For Zr2HfTiN4 (P2/m), the share of N replaced by S is varied until the lattice parameter c reaches 5.5284 Å, within 0.0100 Å. Each value comes from PBEsol in the unnamed plane-wave code. Only the settings 0, 6.25, 12.5 and 25 % are available for runs.

The first run, at 0 %, gives 5.4735 Å. 12.5 % is tried next and gives 5.5747 Å. It was the only direction left, because the first run used an extreme setting and its value was too low.

The last two runs, joined by a straight line, point to about 6.8 %. The closest setting we can use is 6.25 %, giving 5.5239 Å. That is close enough to the target of 5.5284 Å, and no further runs are needed.